# Target minimum direct gap for BaHf2PbO6 (P4/mmm): a search over biaxial strain in the (001) plane

At which biaxial strain in the (001) plane does the minimum direct gap of BaHf2PbO6 (P4/mmm) come to 3.076 eV, within 0.005 eV? Calculations with r2SCAN+SOC, run in the unnamed plane-wave code, are used to settle this. The available settings are -2.4, -1.6, -0.8 and 0 %, and runs at any other setting are not possible.

The search begins at 0 %, where the calculation gives 3.142 eV.

With the starting setting at the edge of what is available and its result above the target, the search can only proceed in one direction. It moves to −1.6 %, where the calculation returns 3.077 eV. The result is within the tolerance, so the workflow accepts it and stops the search.